The median optical transition energy of Ta2ZnO6 (P4_2/mnm) depends on the biaxial strain in the (100) plane. We look for the biaxial strain in the (100) plane that gives 7.13 eV, within 0.01 eV. For this we run r2SCAN calculations in VASP 6.6.1. The calculations can be done only at 0, +0.5, +1 and +1.5 %.

We begin with 0 %. This gives 7.21 eV. The first run was made at an extreme setting. Its result was too high. That leaves only the settings on one side. The next choice is +0.5 %, which gives 7.17 eV. By a straight line through the last two points, the target lies at about +1.00 %. We run at +1 %, the nearest setting. This gives 7.13 eV. The value lies within the tolerance. We stop after three runs.